A search among films with (010) faces for a given band gap

This search goes through 12 films with (010) faces to find one with a band gap of 0.5 eV within 0.1 eV. The calculations use PBEsol in the unnamed code, one crystal at a time.

Earlier calculations provide the mean nearest-neighbour distance for every candidate, as summarised below.

| candidate | crystal structure | film | mean nearest-neighbour distance (Å) |
|---|---|---|---|
| CoTe2(010) | Pnnm | 12.4 Å | 2.4752 |
| ScInN2(010) | Cm | 7.1 Å | 2.0524 |
| Th2SiGe(010) | Pmc2_1 | 11.7 Å | 2.8300 |
| HfTiO4(010) | Pc | 14.8 Å | 1.8886 |
| AlGa2In2P5(010) | Cm | 6.0 Å | 2.3804 |
| CaO2(010) | C2/c | 7.1 Å | 1.7406 |
| CdBiBrO2(010) | P2_1/m | 6.3 Å | 2.2225 |
| Nb2As3P(010) | Cm | 10.0 Å | 2.5279 |
| Sc2GaInN4(010) | P2_1/m | 7.9 Å | 2.0614 |
| SrTaNO2(010) | Pmc2_1 | 11.5 Å | 2.0275 |
| PdS2(010) | Pbca | 5.6 Å | 2.1538 |
| Ga3In3Sb2As4(010) | Cm | 12.8 Å | 2.5353 |

Since earlier results for films with (010) faces show that a larger mean nearest-neighbour distance mostly goes with a smaller band gap, the mean nearest-neighbour distance serves as a guide in this search.

1. A first calculation, for ScInN2(010), yields 1.3 eV.
2. This is too high, so a crystal with a larger mean nearest-neighbour distance is next: AlGa2In2P5(010), whose mean nearest-neighbour distance is 2.3804 Å. It gives 0.5 eV.

It matches the target of 0.5 eV within the tolerance, and the search stops after two runs.